# Searching crystals that contain lanthanum for a set density

We searched 11 crystals that contain lanthanum for a density of 6.767 g/cm³ within 0.090 g/cm³, running SevenNet-l3i5 in SevenNet 0.13.0 on one candidate at a time. The known mean atomic mass of all candidates is given below.

| candidate | structure | mean atomic mass (u) |
|---|---|---|
| LaLuTa2O8 | P2 | 67 |
| LaCrO3 | Pnma | 48 |
| LaCrSb3 | Pbcm | 111 |
| LaFeSe3 | cubic perovskite | 86 |
| LiLaHfTiO6 | F-43m | 47 |
| NaLaZr2O6 | Pmm2 | 44 |
| LaScIn6 | P4/mmm | 109 |
| La2ScGaO6 | Fm-3m | 49 |
| LaYAl2O6 | I-42m | 38 |
| LaMg | CsCl type | 82 |
| La2Ti2SeO5 | P4/mmm | 53 |

Earlier results for crystals that contain lanthanum showed that those with a higher mean atomic mass mostly had a higher density, and this guided the choice.

The first candidate was NaLaZr2O6, with a density of 5.005 g/cm³. This was too low, so the next candidate had a higher mean atomic mass: LaFeSe3, at 86 u. It gave 6.497 g/cm³. The value fell short of the target, so we moved to a higher mean atomic mass and took LaScIn6 (109 u), which gave 7.159 g/cm³. The search ended without a match. Going by the results so far and the rule that guided the search, the wanted crystal should have had a mean atomic mass between 86 u and 109 u, but none of the untried candidates fell in that range. The closest result was that of LaFeSe3, at 6.497 g/cm³.